Goal: a band gap of 0.561 eV (tolerance 0.030 eV) among 12 crystals that contain bismuth. Method: r2SCAN+D3(BJ) in VASP, one candidate per run. The geometries come from a prior relaxation with PBE+D3(BJ). For every candidate, the mean atomic mass was known beforehand. It is listed below.

| candidate | structure | mean atomic mass (u) |
|---|---|---|
| Bi6TeSe5 | P3m1 | 148.0 |
| Bi2Sb2Se3S3 | R3m | 99.5 |
| BiSe | P-3m1 | 144.0 |
| BiSbI6 | R-3 | 136.5 |
| SnPbBi2 | R3m | 186.0 |
| Bi3SbTe3Se3 | Cm | 136.8 |
| CuBiSbCl | P3m1 | 107.4 |
| Bi4Se3S3 | C2/m | 116.9 |
| SnBi2P2I2 | R3m | 121.8 |
| Bi3SbTe3Se3 | Pm | 136.8 |
| GaIn5Bi5Sb | Pmm2 | 150.9 |
| Bi2Sb2Te3Se3 | Cm | 128.1 |

Earlier results for crystals that contain bismuth link the two properties: a higher mean atomic mass mostly means a smaller band gap. I pick the candidate accordingly.

Starting candidate: GaIn5Bi5Sb, result 0.000 eV. To bring the value up, I picked Bi2Sb2Te3Se3, with a lower mean atomic mass (128.1 u), and got 0.282 eV. Linear estimate: mean atomic mass of about 105.5 u. Nearest remaining candidate: CuBiSbCl, 107.4 u. Result: 0.670 eV. The two latest results, joined by a straight line, point to a mean atomic mass of roughly 113.2 u. I chose Bi4Se3S3, whose mean atomic mass of 116.9 u is closest, and got 0.546 eV. With this result inside the tolerance, I have found the crystal, after four runs.